Dependence of the density of K2TaNbO6 (P4mm) on biaxial strain in the (001) plane

The target is a density of 5.77 g/cm³ for K2TaNbO6 (P4mm), within 0.01 g/cm³. The corresponding biaxial strain in the (001) plane is located by a sequence of r2SCAN calculations in VASP 6.6.1. Runs can be performed at -2, -1, 0, +1 and +2 % and at no other settings.

The search begins at -1 %, where the value is 5.85 g/cm³. The current value is too high. It is known that stretching a crystal usually lowers its density. The search therefore moves to +1 %, which yields 5.73 g/cm³. A linear estimate from the last two runs gives about +0.3 %. Since 0 % is the nearest available setting, it is used next, yielding 5.79 g/cm³. Between 0 % and +1 %, two neighbouring settings, the result passes through the target value of 5.77 g/cm³, yet neither setting gives a result within the tolerance. 0 % is the closer of the two, with 5.79 g/cm³. By linear interpolation, the target would be reached at about +0.3 %.